Using PBE+D4 in CP2K 2026.2, I looked for the biaxial strain in the (100) plane at which the volume per atom of AlAg (C2/m) equals 16.324 Å³ to within 0.009 Å³. I could only run the calculations at -1, -0.5, 0, +0.5 and +1 %, so the answer has to come from those settings.

I started at 0 % and got 16.345 Å³. So far the value was too high. It is well established that stretching a crystal usually gives it more volume, so the next setting to try was -0.5 %, and it gave 16.299 Å³. In the end no setting did the job. -0.5 % and 0 % are neighbours in the range, and the target of 16.324 Å³ lies between their results, but neither lands within the tolerance. The closer of the two is 0 %, with 16.345 Å³. A straight line between them would reach the target at about -0.23 %.